At which biaxial strain in the (0001) plane does the in-plane stress of ScFeBi2O6 (R3) reach 1.2 GPa, within 0.3 GPa? We answer this with PBE calculations in GPAW 26.7.0. The available settings are -1, -0.5, +0.5 and +1 %, and no others can be used for a run.

We begin with -1 %, which gives -2.6 GPa. At this point the value is too low. Recall that more stretching needs more tensile stress. Following this, we move to +0.5 %, which gives 1.3 GPa.

Since this lies within the tolerance, we stop here. By interpolation, the setting for exactly 1.2 GPa is about +0.462 %.